Objective: one of 10 crystals that contain aluminium with a band gap of 1.32 eV, to within 0.10 eV. Method: PBEsol0 in PySCF, one candidate per run. Structural relaxation was performed with PBE before the property calculations.

The mean atomic mass of each candidate is known beforehand and listed below.

```
candidate	structure	mean atomic mass (u)
InAlN2	P3m1	42.45
AlSb	zinc blende	74.37
Al3BiSbP	P3m1	73.78
GaAlN2	P3m1	31.18
AlSb	wurtzite	74.37
Al3InP4	Amm2	39.96
Al3InSb4	Amm2	85.35
AlN	zinc blende	20.49
Al2AsP	P-4m2	39.96
AlGaInAs3	P3m1	72.72
```

Among crystals that contain aluminium, previous calculations indicate that those with a higher mean atomic mass mostly have a smaller band gap, which is used to select the next candidate.

The search starts with Al3InP4: 2.83 eV. The next candidate, AlGaInAs3, has a higher mean atomic mass of 72.72 u, chosen because the last result was too high. Its result is 1.25 eV. The crystal therefore matches the target of 1.32 eV within tolerance, after two runs.